# Minimum direct gap of Hf2SiSnO8 (Cmm2) as a function of biaxial strain in the (010) plane

At which biaxial strain in the (010) plane does the minimum direct gap of Hf2SiSnO8 (Cmm2) reach 2.99 eV, within 0.02 eV? Calculations with PBE in GPAW answer this. The settings available for runs are -1.5, -0.75, 0, +0.75 and +1.5 %, and no others.

We start at 0 %. The result is 2.77 eV. The value is below the target. The direction is not yet known, so a second run follows at -0.75 %. It gives 2.88 eV. Drawing a straight line through the last two results gives about -1.50 %. The nearest setting we can use is -1.5 %. There the value is 2.98 eV. This falls within the tolerance of the target value, 2.99 eV. The search ends after three runs.